The question here is which of 13 films with (100) faces has a work function of 4.28 eV, within 0.03 eV. We calculate the work function one candidate at a time, with PBEsol in VASP 6.6.1. From earlier calculations, the mean nearest-neighbour distance of every candidate is already known:

```
candidate,crystal structure,film,mean nearest-neighbour distance (Å)
Hf4CdPt(100),C2/m,16.9 Å,2.8679
Cr2AlAs(100),P2_1,14.0 Å,2.3724
LiSnSb(100),Cmc2_1,4.3 Å,2.7652
SrNi2Ge2(100),I4/mmm,8.3 Å,2.4554
HfTa4C5(100),C2/m,18.3 Å,2.1580
WMo5(100),P2/m,8.2 Å,2.5645
Nb2Mo3(100),C2/m,19.4 Å,2.6555
BaPd2As2(100),I4/mmm,4.4 Å,2.5803
ScNbSi2(100),Pmn2_1,7.3 Å,2.5020
AlCoRu(100),I4mm,4.3 Å,2.4383
GaNiIrBi(100),Pmn2_1,3.9 Å,2.4167
Ca2Pd2Ge(100),Fdd2,4.9 Å,2.6199
VCuTeO(100),P4/nmm,3.6 Å,2.1626
```

Earlier results for films with (100) faces show that those with a larger mean nearest-neighbour distance mostly have a smaller work function. This guides which candidate to try next.

First up is ScNbSi2(100). The calculation gives a work function of 3.91 eV. We need to go up, so we try HfTa4C5(100), whose mean nearest-neighbour distance of 2.1580 Å is smaller. The calculation gives 4.47 eV. Too high, so we pick a candidate with a larger mean nearest-neighbour distance. Cr2AlAs(100) has 2.3724 Å and gives 4.29 eV. This crystal meets the target within the tolerance. The search took three runs in total.